Which of 16 crystals of two elements has a density of 3.7 g/cm³, within 0.4 g/cm³? Density is calculated one candidate at a time with vdW-DF-cx in SIESTA 5.4.2. Mean atomic mass, already known, for each candidate:

```
candidate         mean atomic mass (u)
NiTe (NiAs type)                  93.1
ReMo2 (Fmmm)                     126.0
MnCo (CsCl type)                  56.9
WN (WC type)                      98.9
HfO2 (P4_2/mnm)                   70.2
SeS (C2)                          55.5
CaPd5 (P6/mmm)                    95.4
Al2In (Cmcm)                      56.3
Zr2Ni (I4/mcm)                    80.4
AlN (wurtzite)                    20.5
GaS (R-3m)                        50.9
ZrN (rock salt)                   52.6
Ca2P (R-3m)                       37.0
SnSe (rock salt)                  98.8
TaNb (CsCl type)                 136.9
Hf3Zn (Pmm2)                     150.2
```

The choice is guided by earlier results for crystals of two elements: where the mean atomic mass is higher, the density is mostly higher. Beginning with ZrN, the result is 7.3 g/cm³. The result is too high, so AlN follows, its mean atomic mass lower at 20.5 u. Result 3.2 g/cm³. By a straight line through the last two points, the target lies near 24.4 u in mean atomic mass. Ca2P (37.0 u) is nearest and gives 1.9 g/cm³. Against the rule of thumb, Ca2P lies further from the target. Mean atomic mass is not the whole story. Continuing. Since that falls short, I pick GaS, with the higher mean atomic mass of 50.9 u. Its result is 3.8 g/cm³. This crystal lies within tolerance of the target, and the search is complete.